Using FLEUR with PBEsol, we search for the biaxial strain in the (001) plane at which TaW2Mo (P2/m) reaches a Fermi velocity of 7.64 ×10⁵ m/s, within 0.02 ×10⁵ m/s. Calculations are available only at the following settings: 0, +0.75, +1.5 and +2.25 %.

The search begins at +2.25 %, where the result is 7.28 ×10⁵ m/s. Since the first run already sat at one end of the range of settings and its value was too low, the remaining candidates all lie on one side of it. Of these, +0.75 % comes next, and it gives 7.53 ×10⁵ m/s.

A straight line through the last two runs reaches the target at about +0.09 %. The nearest available setting is 0 %, which gives 7.63 ×10⁵ m/s. With this, the target of 7.64 ×10⁵ m/s is met within the tolerance, and the search is complete.

The following table gathers every run from this section, in the order in which it was performed.

| strain (%) | mean Fermi velocity (×10⁵ m/s) |
|---|---|
| 2.25 | 7.28 |
| 0.75 | 7.53 |
| 0 | 7.63 |